**Finding the pressure that gives BaClF (P4/nmm) a chosen volume per atom**

At what pressure does the volume per atom of BaClF (P4/nmm) reach 23.412 Å³, within 0.100 Å³? We answer this with calculations using PBE in CP2K. Only the following settings are available for runs: 0, 1.5, 3 and 4.5 GPa.

We begin at 0 GPa and obtain 24.191 Å³. Here pressure lowers the volume per atom. With the value so far too high, that places the next run at 1.5 GPa, and the result there is 23.384 Å³. The value falls within the tolerance, so no further runs are needed. In all, the search took two runs.